Candidates come from a set of 14 films that contain titanium, and PBEsol calculations in Quantum ESPRESSO 7.5 give the work function of each in turn until one reaches 2.96 eV, within 0.08 eV.

The table below collects the mean nearest-neighbour distance of the candidates from earlier calculations.

```
candidate,crystal structure,film,mean nearest-neighbour distance (Å)
LiTiO2(001),–,"8 Å, Ti at the surface",2.00
HfTi2V2N5(001),Immm,7.5 Å,1.99
ZrHfTiN3(010),Imm2,4.4 Å,2.15
TiTaAl4(010),Amm2,7.8 Å,2.73
Ti3Au(111),Cu3Au type,9.3 Å,2.81
Ti4AlCoN2(11-20),P-6m2,4.4 Å,2.11
Ti3CN2(10-10),P-3m1,5.2 Å,1.92
ZrTiSi2Ge2(110),F222,6.5 Å,2.51
TiSe(100),Pnma,12.8 Å,2.53
ZrTi3N4(110),P4/mmm,4.3 Å,2.08
HfTi2N3(110),I4/mmm,6.5 Å,2.06
Zr2Ti3N5(001),C2/m,19.5 Å,2.09
TiSi(110),rock salt,5.3 Å,2.48
TiNiGe(001),Pnma,10.6 Å,2.42
```

The search draws on earlier results for films that contain titanium, which show that a larger mean nearest-neighbour distance mostly comes with a larger work function.

The search begins with ZrTi3N4(110). Its work function comes out at 2.56 eV. Too low, so we turn to ZrHfTiN3(010), whose mean nearest-neighbour distance of 2.15 Å is larger. It gives 2.74 eV. The result lies below the target. We move to a larger mean nearest-neighbour distance and take TiSi(110) (2.48 Å), which yields 4.48 eV. To bring the result down toward the target, we choose a smaller mean nearest-neighbour distance: TiNiGe(001) with 2.42 Å, giving 3.99 eV. Based on the completed runs and the rule that guides the search, the wanted crystal should show mean nearest-neighbour distance between 2.15 Å and 2.42 Å. None of the untried candidates lies in that window, so the search closes here. The nearest value belongs to ZrHfTiN3(010), which gives 2.74 eV.